Which of 10 crystals of space group Cm that contain selenium reaches a band gap of 1.689 eV, within 0.050 eV? Candidates are calculated one after another with HSE06@PBE in GPAW 26.7.0. Before the calculations, each structure was relaxed with r2SCAN. The table gives the known mean atomic mass of every candidate.

```
candidate       mean atomic mass (u)
NaLiY2Se4                         65
Zn3HgTe2Se2                      101
Zn3Cd5Te2Se2S4                    81
Al3GaSe6                          62
Tl3AsSeS2                        119
ZrSnPb2Se6                       110
ZnCd5SeS5                         72
Bi3SbTe5Se                       147
Zn2SeS                            60
Cd3SeS2                           80
```

In earlier results for crystals of space group Cm that contain selenium, the mean atomic mass and the band gap mostly move in opposite directions. A candidate with a higher mean atomic mass is therefore expected to have a smaller band gap.

1. Starting with ZnCd5SeS5, the calculated band gap is 1.928 eV.
2. The value is too high. Zn3Cd5Te2Se2S4, whose mean atomic mass is higher at 81 u, gives 1.022 eV.
3. Linear estimate: mean atomic mass near 74 u. The nearest remaining candidate, Cd3SeS2 at 80 u, gives 1.690 eV.

The result lies within the tolerance, so the search stops at this crystal.